For CaSO4 (F-43m), the strain along [111] under uniaxial stress is varied until the transverse strain is 0.596 % within 0.080 %. All runs use r2SCAN in the unnamed code. Calculations can be run at -2, -1, +1 and +2 % only.

First run at +1 %: −0.422 %. So far the result is too low, and because a crystal that is stretched in one direction usually shrinks across it, the search moves to −1 %: 0.405 %. The change was in the right direction but insufficient, so −2 % is next: 0.797 %. No setting meets the tolerance. The target of 0.596 % lies between the results for the neighbouring settings −2 % and −1 %, but neither is close enough. The closer is −1 %, with 0.405 %. A straight line between the two reaches the target at about −1.5 %.